Using PET-OMAD-S in UPET 0.3.1, we search for the share of Be replaced by Mg at which the volume per atom of Be (hcp) equals 22.57 Å³ to within 0.70 Å³. Here the choice is limited: a run can be performed at 0, 12.5, 50, 75 and 100 %, and at no other setting.

The search opens with a run at 0 %, which gives 7.82 Å³. A value that is too low at an end of the range tells us which way to go, since settings exist on one side only. The next step is 50 %, and this run gives 14.59 Å³.

Since the last step helped but did not reach the target, we go further, to 100 %, where the calculation gives 22.41 Å³. Since this is within the tolerance of the target, the search ends at this point.